Which pressure puts the maximum zone-centre phonon frequency without LO shift of GaAlN2 (R-3m) at 704.7 cm⁻¹, allowing 2.0 cm⁻¹ either way? Runs with PBEsol in VASP provide the answer. The calculations could be run only at 0, 3, 6 and 12 GPa.

At 0 GPa, the first calculation yields 682.9 cm⁻¹. The first result, from an end of the range, was too low. All remaining settings lie on one side of it. The next choice is 3 GPa. That run returns 694.1 cm⁻¹.

Following a straight line through the last two points leads to about 5.8 GPa. The nearest setting on offer is 6 GPa, and it yields 704.8 cm⁻¹. This result is close enough to the target of 704.7 cm⁻¹. The search is over after three runs.